# Finding the pressure that gives GaAlP2 (P3m1) the wanted volume per atom

The question is at which pressure the volume per atom of GaAlP2 (P3m1) comes to 17.9 Å³, within 0.2 Å³. It is settled by LDA calculations run in Quantum ESPRESSO 7.5. Calculations are available at 0, 5, 10 and 20 GPa and at no other settings.

First run at 0 GPa gives 19.8 Å³. Current result too high, and pressure lowers the volume per atom, so the search moves to 5 GPa. Result: 18.8 Å³.

The last two runs give a linear estimate of about 9.5 GPa. Nearest available: 10 GPa, with 18.0 Å³. This is within the tolerance, so the search ends.

Runs described so far, listed in the order made:

| pressure (GPa) | volume per atom (Å³) |
|---|---|
| 0 | 19.8 |
| 5 | 18.8 |
| 10 | 18.0 |